Among 11 crystals that contain zirconium, a crystal with a band gap of 2.70 eV within 0.20 eV is sought. The candidates are calculated one after another with LDA in SIESTA. The formation energy of each candidate, known from earlier calculations, is listed in the following table.

```
candidate          formation energy (eV/atom)
Sr2ZrSnO6 (C2/m)                        -3.24
ZrTaC2 (P2/m)                           -0.88
ZrNbC2 (P4/mmm)                         -0.81
ZrHfSi2O8 (I-4m2)                       -3.61
ZrHfTiMoO8 (P2)                         -3.36
ZrTiN2Cl2 (Pmm2)                        -2.16
BaZrSnPbO6 (Pmm2)                       -2.76
MgZrO3 (P4mm)                           -3.18
ZrCdO3 (R3c)                            -2.94
ZrTiN2 (C2/m)                           -2.35
BaZr2SnO6 (Pmm2)                        -3.40
```

Among crystals that contain zirconium, a higher formation energy has been found in earlier results to go mostly with a smaller band gap, and the selection was guided accordingly.

The first candidate is ZrTiN2Cl2, for which a band gap of 0.93 eV is obtained.

The result lies below the target. Accordingly, MgZrO3, whose formation energy of -3.18 eV/atom is lower, is calculated next and gives 2.07 eV.

This result is too low, so a crystal with a lower formation energy is taken next: BaZr2SnO6, with a formation energy of -3.40 eV/atom. It gives 2.82 eV.

This crystal meets the target within the tolerance and is thus the one being looked for.